The mean nearest-neighbour distance of crystals that contain titanium: a search for a target value

Our goal is a mean nearest-neighbour distance of 1.99 Å, within 0.03 Å, and the candidates are 13 crystals that contain titanium. Each is calculated separately with PBE using ABINIT 10.8.3.

Below, the candidates are listed together with their mean atomic mass, which is already known.

```
candidate   structure  mean atomic mass (u)
TiGeO4           Pnc2                  30.7
TiSi             Pnma                  38.0
TiO2         I4_1/amd                  26.6
ZrTi2B6          R-3m                  28.0
ZrTi3C4         Pm-3m                  35.4
TiSi             Cmmm                  38.0
TiTaAl9W         Fmm2                  54.6
Hf3TiC4         Pm-3m                  78.9
TiO2         P4_2/nmc                  26.6
BaSrHfTiO6       Pmmm                  54.7
TiO2            Fd-3m                  26.6
TiS           WC type                  40.0
HfTi2SnO8        P3m1                  43.4
```

For crystals that contain titanium, earlier results suggest that the mean atomic mass and the mean nearest-neighbour distance tend to rise together: a higher mean atomic mass mostly comes with a larger mean nearest-neighbour distance. This guides the choice of candidates. The first candidate is TiSi (Pnma), and its mean nearest-neighbour distance comes out as 2.49 Å. That result is too high, so a crystal with a lower mean atomic mass comes next: TiO2 (I4_1/amd), whose mean atomic mass is 26.6 u. It gives 1.95 Å. If the last two results are joined by a straight line, the target falls at a mean atomic mass of about 27.4 u. The nearest candidate still available is ZrTi2B6, at 28.0 u, with a result of 1.99 Å. This is within the tolerance around the target of 1.99 Å, so the crystal sought has been found.